Selection of a crystal with a given electron affinity from a set of films that contain sulfur

Calculations with PBE in Quantum ESPRESSO 7.5 are used to find, among 9 films that contain sulfur, a crystal whose electron affinity equals 1.953 eV to within 0.030 eV. Only one candidate is calculated at a time. The candidates are listed below together with their band gap, taken from earlier calculations.

\begin{tabular}{lrrr}
\hline
candidate & crystal structure & film & band gap (eV) \\
\hline
Zn3Cd2S5(11-20) & R3m & 7.9 Å & 2.044 \\
ZnCdHgS3(010) & Cm & 6.1 Å & 1.525 \\
Cd5Se2S3(11-20) & R3m & 6.4 Å & 1.597 \\
Cu3AuSO(11-20) & R3m & 13.1 Å & 0.921 \\
Zn3HgS4(010) & Cm & 7.9 Å & 1.898 \\
MgZn3Te2S2(11-20) & P3m1 & 10.4 Å & 1.715 \\
MgCd4TeS4(100) & I-4m2 & 6.4 Å & 1.068 \\
Y2SO2(11-20) & P-3m1 & 7.6 Å & 2.606 \\
Cd3Se2S(100) & I-4m2 & 8.6 Å & 1.402 \\
\hline
\end{tabular}

Candidates were chosen with reference to earlier results for films that contain sulfur, which show that a larger band gap mostly goes with a smaller electron affinity.

The search is started with Cu3AuSO(11-20), which gives 4.190 eV.

This result is too high, so a crystal with a larger band gap is taken next: Y2SO2(11-20), with a band gap of 2.606 eV. It gives 1.962 eV.

This crystal is thus the one sought, and no further candidates were calculated. In total, two runs were made.